The task was to find the share of Ge replaced by C at which the lattice parameter a of SiGe (zinc blende) reached 4.6995 Å, within 0.0600 Å. This was determined with PBE calculations in GPAW. No runs could be made outside the settings 0, 25, 75 and 100 %.

The search started at 100 %, which gave 4.3864 Å.

Since the first run was already at the limit of the range and gave too low a value, the remaining settings all lay in one direction. 75 % was selected next. Result: 4.6959 Å.

This satisfied the target value, 4.6995 Å, within the tolerance. The search was stopped after two runs.